## Tuning the lattice parameter a of Nb4AsP3 (Cm) by share of Nb replaced by Ta

Aim: find the share of Nb replaced by Ta at which Nb4AsP3 (Cm) has a lattice parameter a of 12.02 Å, within 0.01 Å. The runs use PET-OMat-S in UPET. The set-up allows 0, 25, 50, 75 and 100 % only, so any answer has to come from one of these.

A first calculation at 75 % comes out at 12.00 Å. The value is below the target. With only one point the direction is unknown, so we try 25 %, which gives 12.06 Å. On a straight line through the last two results, the target would lie at about 58 %. The nearest setting to hand is 50 %. It gives 12.03 Å. Inside the tolerance, so no further runs are needed. Three runs in all.